Among 13 crystals that contain gallium, we look for one with a formation energy of -1.7467 eV/atom within 0.0800 eV/atom. PBE calculations in Quantum ESPRESSO handle one candidate after the other. Earlier calculations give the volume per atom of each candidate, listed below.

| candidate | structure | volume per atom (Å³) |
|---|---|---|
| Sc4GaInN6 | Pmmn | 11.493 |
| Al2GaN3 | Cm | 11.029 |
| AlGaCu2Se4 | P-3m1 | 22.998 |
| YGa2B3N6 | P3m1 | 9.614 |
| Ga4PN3 | P-43m | 13.809 |
| GaAs | rock salt | 19.606 |
| Sc3Ga3WO12 | R3 | 11.152 |
| YGa2BiO6 | R3 | 12.129 |
| Nb3Ga | Pm-3n | 17.382 |
| GaIn2S3 | Immm | 21.843 |
| Ga3InSbAs3 | Amm2 | 26.833 |
| AlGa2As2N | P3m1 | 19.428 |
| GaIn2N3 | Cmc2_1 | 14.462 |

For crystals that contain gallium, earlier results link a larger volume per atom to a higher formation energy in most cases, and the choice of the next candidate follows this trend.

Sc3Ga3WO12 comes first and gives a formation energy of -2.5054 eV/atom. The result falls short of the target. We pick Nb3Ga, with a larger volume per atom of 17.382 Å³, and obtain -0.1881 eV/atom. A linear estimate from the last two results places the target near a volume per atom of 13.192 Å³. The closest remaining candidate is Ga4PN3, at 13.809 Å³, which yields -0.2548 eV/atom. The result exceeds the target. We pick Sc4GaInN6, with a smaller volume per atom of 11.493 Å³, and obtain -1.1777 eV/atom. The search ends without a match. The results so far and the rule that guides the search indicate that the wanted crystal should have a volume per atom between 11.152 Å³ and 11.493 Å³, but no untried candidate falls in that range. The closest result is that of Sc4GaInN6, at -1.1777 eV/atom.